At which strain along [111] under uniaxial stress does the uniaxial stress of BaPtP (P2_13) reach −3.2 GPa, within 0.3 GPa? I answer this question with calculations using PBEsol in VASP 6.6.1. The available data are limited to the settings -3, -1.5, +1.5 and +3 %.

I started the search at −1.5 %, where the value comes out as −1.6 GPa.
The value so far is too high. Since more stretching needs more tensile stress, I move to −3 %, which gives −3.1 GPa.
This meets the target of −3.2 GPa within the tolerance, which concludes the search.